**Adjusting the pressure to obtain a given lattice parameter c in Al2SeS (R3m)**

To find the pressure for which the lattice parameter c of Al2SeS (R3m) is 47.52 Å (within 0.10 Å), I ran a series of LDA calculations in CP2K. Only 0, 1.5, 3 and 4.5 GPa can be used as settings.

The first run, at 4.5 GPa, gives 45.04 Å.

The value so far is too low. Since pressure usually shortens the lattice parameters, I moved to 1.5 GPa, which gave 46.33 Å.

A straight line through the last two runs reaches the target at about -1.3 GPa. The nearest available setting is 0 GPa, which gives 47.57 Å.

This falls within the tolerance, which ends the search after three runs.

The table below lists all runs described above, in the order in which I carried them out.

| pressure (GPa) | c (Å) |
|---|---|
| 4.5 | 45.04 |
| 1.5 | 46.33 |
| 0 | 47.57 |